Finding the share of Cl replaced by F at which KCl (rock salt) reaches a target lattice parameter a

The question here is at which share of Cl replaced by F the lattice parameter a of KCl (rock salt) reaches 6.06 Å, within 0.05 Å, and we answer it with PBEsol calculations in Quantum ESPRESSO. Keep in mind, though, that runs are possible at 0, 25, 50, 75 and 100 % and nowhere in between.

We start at 50 %, which gives 5.88 Å. That's below the target. Since one run can't tell us the direction, we add a run at 100 %, which gives 5.29 Å.

Following a straight line through the last two results lands us near 35 %. Running at the closest setting, 25 %, we get 6.07 Å. That is within the tolerance of the target, so the search stops here.